### Identification of a crystal with a specified formation energy among crystals of four elements

Which of 10 crystals of four elements has a formation energy of -0.4007 eV/atom, within 0.0700 eV/atom? Candidates were calculated one at a time using PBEsol in VASP.

Values of mean nearest-neighbour distance for all candidates, taken from previous calculations, were as follows.

```
candidate	structure	mean nearest-neighbour distance (Å)
Cr4CdFeS8	F-43m	2.35
Cd2Hg2Te3S	Pm	2.68
MgZnAu2Pt8	Cm	2.74
Ni5Ru3Si2Ge2	P3m1	2.40
ZrTiPb2O6	Amm2	2.01
Ce2MnN2Cl2	I4/mmm	2.37
ZrCo6Si2Pb4	P-6m2	2.58
TaBi2SbO10	P4mm	1.95
LiZn4Bi2P	P4/mmm	2.62
Au6SbAsS6	R3	2.33
```

The choice was guided by earlier results for crystals of four elements, among which a larger mean nearest-neighbour distance mostly went with a higher formation energy. Run one was done for ZrCo6Si2Pb4 and gave 0.0882 eV/atom. Too high. The next candidate, Ni5Ru3Si2Ge2, had a smaller mean nearest-neighbour distance (2.40 Å) and gave -0.3635 eV/atom. This crystal fulfilled the target, -0.4007 eV/atom, and the search ended after two runs.